Which of 13 crystals that contain tin has a band gap of 0.995 eV, within 0.200 eV? We calculated the band gap with HSE06 in VASP 6.6.1, one candidate at a time. Structural relaxation had been done with PBE before these calculations.

Below, the candidates are listed with their known mean atomic mass.

| candidate | structure | mean atomic mass (u) |
|---|---|---|
| Cu4SnP10 | R3m | 45.5 |
| MgSnAs2 | I-42d | 73.2 |
| Ge2SnTeS2 | P3m1 | 75.9 |
| Ge3SnSe4 | Cmmm | 81.6 |
| Ag2SnAs2S6 | P-3 | 61.5 |
| Ba2SnO4 | I4/mmm | 65.3 |
| Ge2Sn2Te3Se | Cm | 105.6 |
| SnSiO4 | P6_3 | 35.1 |
| SnO2 | P6_222 | 50.2 |
| GeSnSb2Te3Se2 | Cm | 108.4 |
| ZnSnO3 | C2/m | 46.4 |
| Tl2SnPbICl5 | Pmmm | 103.9 |
| PtSn3S8 | R-3m | 67.3 |

Earlier results for crystals that contain tin show that those with a higher mean atomic mass mostly have a smaller band gap. We used this to guide the choice.

The first candidate is PtSn3S8. Its band gap is 1.889 eV.

To lower the result, we chose Ge3SnSe4, whose mean atomic mass is higher (81.6 u). This gives 0.000 eV.

A straight line through the last two results puts the target at a mean atomic mass of about 74.1 u. Of the remaining candidates, MgSnAs2 comes nearest (73.2 u). It gives 1.077 eV.

It is therefore the crystal we were looking for. The search took three runs.